Target for this series: a mean nearest-neighbour distance of 2.6911 Å for Mg2GaAgTe4 (I-42m), within 0.0005 Å, by adjusting the strain along [001] under uniaxial stress. Calculations are done with HISS in the unnamed plane-wave code. Only the settings 0, +1.5, +3 and +4.5 % were available for the calculations.

The series began at +4.5 %, with a result of 2.6947 Å. The present result is too high, and because stretching a crystal usually moves its atoms apart, the appropriate side of the range is clear. The next run, at +3 %, returned 2.6910 Å.

This meets the target of 2.6911 Å: at +3 %, the result is 2.6910 Å. The search took two runs. Interpolation between the runs places exactly 2.6911 Å near +3.04 %.